### Matching a chosen minimum direct gap within a set of crystals of two elements

We want to find, among 10 crystals of two elements, one with a minimum direct gap of 5.3 eV give or take 0.2 eV. Each candidate is calculated in turn using VASP with PBEsol0. Structure relaxation was done in an earlier step, using r2SCAN.

For every candidate the mean atomic mass is known in advance, as shown here.

| candidate | structure | mean atomic mass (u) |
|---|---|---|
| BeO | P4_2/mnm | 13 |
| ZrO2 | fluorite | 41 |
| SiO2 | I-42d | 20 |
| NaI | rock salt | 75 |
| BaO | P4_2/mnm | 77 |
| NaF | rock salt | 21 |
| ZrO2 | P4_2/nmc | 41 |
| ZrO2 | Pca2_1 | 41 |
| MgO | P4_2/mnm | 20 |
| HfO2 | fluorite | 70 |

Among crystals of two elements, a higher mean atomic mass has mostly gone with a smaller minimum direct gap in earlier results, and the search uses this to choose candidates. First up is ZrO2 (Pca2_1). The calculation gives a minimum direct gap of 6.4 eV. We need to come down, so we try HfO2, whose mean atomic mass of 70 u is higher. The calculation gives 6.1 eV. Too high, so we pick a candidate with a higher mean atomic mass. BaO has 77 u and gives 3.8 eV. The last two results, joined by a straight line, point to a mean atomic mass near 72 u. Running NaI, whose mean atomic mass of 75 u is the nearest among those left, gives 5.3 eV. Since the value is within the tolerance, this is the crystal the search was meant to find.